I want to find the biaxial strain in the (0001) plane at which the band gap of Mg2SiGeO6 (R3) reaches 4.800 eV, within 0.020 eV, using PBEsol calculations in ABINIT. Before these runs, the structures were relaxed with LDA. The settings open to me are 0, +0.5, +1 and +1.5 %, and nothing else.

Run 1 at 0 %: 4.929 eV.

My starting point was already at the end of the range, and the result there was too high. That leaves only one direction to go, so the next run was +0.5 %, which gave 4.814 eV. That matches 4.800 eV within tolerance. Done.